# Change in volume per atom across cadmium-doped crystals

The aim is a change in volume per atom of 4.3 %, within 0.1 %, among 13 cadmium-doped crystals. Each candidate gets its own PET-OMat-S calculation in UPET.

Earlier calculations already give the distance to the site's neighbours of every candidate, listed below.

```
candidate,crystal structure,defect,mean distance to neighbours (Å)
GaIn2P3,P3m1,"Cd-doped, +0.5% biaxial strain in the (0001) plane, cell of 24 atoms",2.54
Sc3GaO6,R-3,"Cd-doped, cell of 40 atoms",2.28
Al3Cu,P-3m1,"Cd-doped, cell of 36 atoms",2.87
InAs,Imm2,"Cd-doped, +2.25% biaxial strain in the (110) plane, cell of 32 atoms",2.70
B6Sb5N,P31m,"Cd-doped, cell of 36 atoms",2.11
La2SO2,P-3m1,"Cd-doped, cell of 30 atoms",2.49
ScGaIn2O6,R3,"Cd-doped, cell of 40 atoms",2.30
ZnCu2GeS4,I-42m,"Cd-doped, cell of 40 atoms",2.55
GaN,zinc blende,"Cd-doped, cell of 32 atoms",2.21
InH2F,P4/mmm,"Cd-doped, cell of 32 atoms",1.92
InTl,R-3m,"Cd-doped, cell of 32 atoms",3.39
In,bcc,"Cd-doped, cell of 32 atoms",3.24
Ga2AsP,P3m1,"Cd-doped, cell of 36 atoms",2.59
```

Among cadmium-doped crystals, a larger distance to the site's neighbours has mostly gone with a smaller change in volume per atom in earlier results, so the choice is made with that in mind. For Cd-doped Ga2AsP, the first candidate, the calculated change in volume per atom is 1.1 %. Too low. Next is Cd-doped B6Sb5N, which has a smaller distance to the site's neighbours (2.11 Å), giving 4.3 %. Found it. This crystal meets the tolerance after two runs.